Question: which of 11 crystals that contain caesium has a formation energy of -1.845 eV/atom, within 0.050 eV/atom? The formation energy is calculated with PET-MAD-S 1.6+D3(BJ) in UPET, one candidate at a time. The mean atomic mass of each candidate is already known:

```
candidate            structure  mean atomic mass (u)
Cs2Ca2Br3Cl3              Pmm2                  69.2
Cs7KF8                   Fm-3m                  70.1
CsYF4                     R-3m                  49.6
Cs2SnCl6                 Fm-3m                  66.4
CsPbCl3       cubic perovskite                  89.3
Cs3Rb2Ca2As3              Imm2                  87.5
Cs2SnF6                  Fm-3m                  55.4
Cs2CdCl2F2              P4/mmm                  69.6
CsPbF3        cubic perovskite                  79.4
CsLaNF                     R3m                  76.2
Cs2Pb2Br5Cl             I4/mmm                 111.5
```

For crystals that contain caesium, earlier results suggest that the formation energy is mostly higher where the mean atomic mass is higher, so the choice follows the mean atomic mass.

CsLaNF comes first. Its formation energy is -2.123 eV/atom. The result is too low. Next comes CsPbF3, whose mean atomic mass is higher (79.4 u). It gives -2.741 eV/atom. Against the rule of thumb, CsPbF3 lands further from the target. The mean atomic mass alone does not decide the result, and the search continues. Since the result falls short of the target, the next candidate is chosen with a higher mean atomic mass. This is CsPbCl3, with a mean atomic mass of 89.3 u, and its calculation yields -1.827 eV/atom. That matches the target of -1.845 eV/atom, so this is the crystal sought, found after three runs.